Which of 14 crystals that contain arsenic has a density of 4.7 g/cm³, within 0.1 g/cm³, is determined by calculating the density of one candidate at a time with SCAN in VASP. The mean atomic mass of each candidate is already known and is listed below.

```json
[
  {"candidate": "In5Sb3As2", "structure": "I-4m2", "mean atomic mass (u)": 108.92},
  {"candidate": "AlAs", "structure": "rock salt", "mean atomic mass (u)": 50.95},
  {"candidate": "Li6AsP", "structure": "P-6m2", "mean atomic mass (u)": 18.44},
  {"candidate": "GaInAs2", "structure": "P3m1", "mean atomic mass (u)": 83.60},
  {"candidate": "In2SbAs", "structure": "P-4m2", "mean atomic mass (u)": 106.58},
  {"candidate": "BAs", "structure": "zinc blende", "mean atomic mass (u)": 42.87},
  {"candidate": "Hf2InFe4As", "structure": "R-3m", "mean atomic mass (u)": 96.26},
  {"candidate": "MgSnAs2", "structure": "P3m1", "mean atomic mass (u)": 73.21},
  {"candidate": "Ca2MgAsN", "structure": "P4/mmm", "mean atomic mass (u)": 38.68},
  {"candidate": "Al2In4B2Sb3As5", "structure": "Amm2", "mean atomic mass (u)": 79.67},
  {"candidate": "In3Sb2As", "structure": "I-4m2", "mean atomic mass (u)": 110.48},
  {"candidate": "SbAs", "structure": "R3m", "mean atomic mass (u)": 98.34},
  {"candidate": "Ga2In2AsN3", "structure": "Pm", "mean atomic mass (u)": 60.75},
  {"candidate": "InAs", "structure": "wurtzite", "mean atomic mass (u)": 94.87}
]
```

Earlier results for crystals that contain arsenic show that those with a higher mean atomic mass mostly have a higher density. This guides the choice of candidates.

Starting with Ga2In2AsN3, the calculated density is 6.3 g/cm³. As the result lies above the target, Ca2MgAsN is chosen next for its lower mean atomic mass of 38.68 u. It yields 3.4 g/cm³. A linear estimate from the last two results puts the target near a mean atomic mass of 48.57 u. The nearest remaining candidate is AlAs (50.95 u), which yields 4.7 g/cm³. With this result the target of 4.7 g/cm³ is met within the tolerance, and the search among the crystals ends here.